### Finding the biaxial strain in the (001) plane that gives AlGaCu2S4 (I-4) a chosen mean nearest-neighbour distance

We searched for the biaxial strain in the (001) plane that gave AlGaCu2S4 (I-4) a mean nearest-neighbour distance of 2.3011 Å, within 0.0006 Å. The calculations used PBE in VASP 6.6.1. The available settings were 0, +0.75, +1.5 and +2.25 %. No others could be used.

At +1.5 %, the first run gave 2.3052 Å.

The current value was too high. The next step followed from the fact that stretching a crystal usually moves its atoms apart. We chose 0 %. It gave 2.2971 Å.

The linear estimate from the last two runs was about +0.74 %. The nearest setting we could use was +0.75 %. There the value was 2.3011 Å.

This lay within the tolerance of the target, so we stopped.

The table below lists all runs in the order they were made.

| strain (%) | mean nearest-neighbour distance (Å) |
|---|---|
| 1.5 | 2.3052 |
| 0 | 2.2971 |
| 0.75 | 2.3011 |